**Looking for the strain along [100] under uniaxial stress that gives Al2Ga3InSb6 (Cm) the wanted density**

Goal for Al2Ga3InSb6 (Cm): find the strain along [100] under uniaxial stress at which its density reaches 6.140 g/cm³, within 0.004 g/cm³. We calculate this with PET-OMat-S in UPET. The available settings are limited to -1.6, -0.8, 0, +0.8 and +1.6 %, and the answer must be sought among these.

Starting point 0 %, result 6.169 g/cm³. +0.8 % is the next setting to try, since the current value is too high and stretching a crystal usually lowers its density. It comes out at 6.143 g/cm³. That is within the tolerance, so the search stops here after two runs.